Search among crystals of space group Pmn2_1 for a crystal with a specified Debye temperature

From 13 crystals of space group Pmn2_1, a crystal with a Debye temperature of 176.4 K, within 10.0 K, was sought. Each candidate was calculated individually with PET-OMat-S in UPET 0.3.1.

The table below gives the mean nearest-neighbour distance for each candidate, as obtained in previous calculations.

```
candidate  mean nearest-neighbour distance (Å)
ZrTiN                                     2.16
ZrPdSi2                                   2.59
Li2MgSiS4                                 2.25
NiPtSi2                                   2.36
Hf3MoN4                                   2.25
ScNbSi2                                   2.55
In2SeS                                    2.59
Ga2AsP                                    2.41
FeNiGe2                                   2.35
NiPdSiGe                                  2.41
ZrIrSi2                                   2.57
NiAg2Sn                                   2.79
K2Na2PCl                                  3.01
```

The choice was guided by earlier results for crystals of space group Pmn2_1, in which a larger mean nearest-neighbour distance mostly went with a lower Debye temperature.

A first calculation for NiPdSiGe yielded a Debye temperature of 350.1 K. As the last result was too high, the search moved to a larger mean nearest-neighbour distance and took NiAg2Sn (2.79 Å), giving 184.5 K. With this result, the crystal that was looked for had been found.